The target was a minimum direct gap of 1.79 eV for SnTeO4 (Cmmm), within 0.01 eV, reached by varying the pressure. The calculations used PBE+D3(BJ) in CP2K. Runs were possible only at 0, 5, 10 and 15 GPa.

A first calculation at 0 GPa returned 1.63 eV. Since the opening run sat at the edge of the available settings and came out too low, only one direction was left to search. 5 GPa followed and returned 1.70 eV. From a straight line through the last two points, the target lay at about 11.4 GPa. A run at the nearest available setting, 10 GPa, returned 1.76 eV. The direction was right, the step too small. The next run, at 15 GPa, gave 1.79 eV. The search stopped at 15 GPa, where the result of 1.79 eV met the target.